Which of 13 crystals that contain sulfur has a band gap of 1.00 eV, within 0.10 eV? We calculate the band gap one candidate at a time with PBE+D3 in ABINIT. We take the crystal structures from an earlier relaxation with PBE.

The mean atomic mass is known beforehand for every candidate, as the table shows.

```
candidate       structure  mean atomic mass (u)
CdHgS2             Pmn2_1                 94.28
Be4SeS3             P-43m                 26.40
AlInS3                R3c                 47.60
Be4Se3S             P-43m                 38.13
CeSO         half-Heusler                 62.73
AlGaIn2S6              R3                 51.87
Cd3Hg3Se2S4          P3m1                102.10
BeS           zinc blende                 20.54
Zn3Cd3Se2S4          P3m1                 68.30
HgS              wurtzite                116.33
Mg3Cd3Se2S4          P3m1                 58.03
CaCdHg6S8           P-42m                100.78
Be2SeS              P-4m2                 32.26
```

To choose candidates, we use a trend from earlier results: among crystals that contain sulfur, a higher mean atomic mass mostly comes with a smaller band gap.

We start with BeS, which gives 3.15 eV. The result exceeds the target. Next comes Zn3Cd3Se2S4, whose mean atomic mass is higher at 68.30 u, and it yields 0.67 eV. Fitting a straight line to the last two results places the target at a mean atomic mass of about 61.94 u. CeSO, at 62.73 u, is the closest of those left, and its result is 1.11 eV. We now compare the remaining candidates with the range that the search rule and the results define: a mean atomic mass between 62.73 u and 68.30 u. None of them lies inside it, and the search closes here. The nearest value so far is 1.11 eV, for CeSO.